### Mg2Ge (antifluorite): adjusting pressure to reach a target Grüneisen parameter

Target: a Grüneisen parameter of 1.334 for Mg2Ge (antifluorite), with a tolerance of 0.005. The setting to vary is the pressure, and the calculations use PBEsol in VASP 6.6.1. We can only run the calculations at 0, 1.5, 3 and 4.5 GPa.

The search opens with a run at 0 GPa, which gives 1.377.

The value from the first run, made at the extreme setting, is too high. With only one direction left, we take 1.5 GPa next. The result is 1.331. The result matches the target within the tolerance, so we stop here.